Which of 13 crystals that contain zinc has a band gap of 1.12 eV, within 0.20 eV? We calculate the band gap one candidate at a time with r2SCAN in Quantum ESPRESSO. Before these calculations, all structures were relaxed with a different method, PBE. The known mean atomic mass of all candidates is listed in the following table.

| candidate | structure | mean atomic mass (u) |
|---|---|---|
| Na2ZnO2 | Ibam | 28.67 |
| MgZnF4 | P-42_1m | 27.61 |
| Mg2Zn2HgO5 | R3m | 46.00 |
| Y2ZnO4 | R3m | 43.88 |
| ZnCo3C | Pm-3m | 50.84 |
| ZnFeNi2 | Pmmm | 59.65 |
| Y2ZnRh | P4/mmm | 86.53 |
| Mn2ZnPt | P4/mmm | 92.58 |
| ZnCdH4 | Cmmm | 30.30 |
| MgZn3F8 | Immm | 31.04 |
| ZnO | wurtzite | 40.69 |
| Ca3ZnF8 | Cmmm | 28.13 |
| Zn2PdPt | P4/mmm | 108.06 |

For crystals that contain zinc, earlier results link a higher mean atomic mass to a smaller band gap in most cases. Candidates are picked with this in mind. The first candidate is MgZnF4, and its band gap comes out as 5.64 eV. This is too high, so the next candidate has a higher mean atomic mass: Y2ZnRh, with 86.53 u. It gives 0.00 eV. To raise the value, the next candidate has a lower mean atomic mass. This is ZnFeNi2 at 59.65 u, giving 0.00 eV. Too low. The next choice is Mg2Zn2HgO5, whose mean atomic mass of 46.00 u is lower, and its result is 0.34 eV. The result falls short of the target. We move to a lower mean atomic mass and take ZnO (40.69 u), which yields 1.19 eV. The result is close enough to 1.12 eV, and this crystal completes the search.